Here is how I found the biaxial strain in the (111) plane at which Si (diamond) has a Young's modulus of 154.82 GPa, to within 0.60 GPa. All runs were done with PBEsol in Quantum ESPRESSO. Runs are possible only at -2, -1, 0, +1 and +2 %, so that is the set of settings to choose from.

I started at -2 % and got 156.99 GPa. Because the run at the end of the range already gave too high a value, the remaining candidates all lay on one side of it. Of those, 0 % was next, and it gave 152.14 GPa. A linear estimate from the last two runs gives roughly -1.1 %, and since -1 % is the nearest available setting, I ran that and obtained 154.79 GPa. Since this lies within the tolerance, the search was complete after three runs.